### Finding the share of Al replaced by Ga that gives Al4TeSeS2 (single layer) the wanted lattice parameter b

So, for Al4TeSeS2 (single layer), we're looking for the share of Al replaced by Ga where the lattice parameter b comes out at 6.555 Å, within 0.002 Å. Each run is a PBE calculation in the unnamed code. Before guessing, remember that the setting can only be 0, 12.5, 62.5, 87.5 and 100 %, because those are the runs we are able to do.

The first run, at 0 %, gives 6.490 Å. Because the first run used an extreme setting and undershot, every remaining candidate lies on the same side. Next up is 12.5 %, and it comes out at 6.500 Å. From a linear estimate based on the last two runs, the target should be near 81 %, so the next run is at 87.5 %, the nearest available, giving 6.554 Å. Close enough to 6.555 Å, and the search ends after three runs.